### On the biaxial strain in the (100) plane required for a given in-plane stress of In6Sb3As2P (Cm)

This section seeks the biaxial strain in the (100) plane that brings the in-plane stress of In6Sb3As2P (Cm) to -0.377 GPa within 0.080 GPa, using a series of MACE-MPA-0 calculations in MACE 0.3.16. The set of settings at which calculations were possible is limited to -1, -0.5, +0.5 and +1 %.

Calculated at +1 %, the value is 0.727 GPa.

The search has so far produced a value that is too high. As more stretching needs more tensile stress, the next run is made at +0.5 %, which returns 0.366 GPa.

The last two results, joined by a straight line, indicate a setting of about -0.53 %. The next run uses the closest available value, -0.5 %, and gives -0.385 GPa.

The target is thus reached within the tolerance, and the search ends here.